The pressure is sought at which Rb2Se (antifluorite) has a band gap of 2.77 eV, within 0.02 eV, using calculations with HSE06@PBE in GPAW. The crystal structures had been relaxed beforehand with r2SCAN. Runs could be performed at 0, 1, 2 and 4 GPa and at no other settings.

The initial run at 0 GPa yields 2.64 eV.

The value from the first run, made at an extreme setting, lies below the target. With the search thus confined to one side, 1 GPa follows and gives 2.76 eV. This is close enough to the target, and two runs suffice.